# Tuning the mean nearest-neighbour distance of Zn3HgTe4 (Amm2) by strain along [010] under uniaxial stress

The aim of this search is to find the strain along [010] under uniaxial stress at which the mean nearest-neighbour distance of Zn3HgTe4 (Amm2) reaches 2.6435 Å, within 0.0007 Å. Each setting is checked by a calculation with PBEsol in VASP. Calculations are limited to a fixed set of settings, namely -3, -2, -1 and 0 %.

At 0 %, the starting point, the result is 2.6521 Å. The latest result is too high. The next setting is taken from the side indicated by the fact that stretching a crystal usually moves its atoms apart, so the search proceeds to −1 %, where the value is 2.6476 Å. The linear estimate from the last two runs is about −1.9 %. Taking the nearest available setting, −2 %, the calculation gives 2.6432 Å. The result is within the tolerance, so the workflow accepts it and stops the search.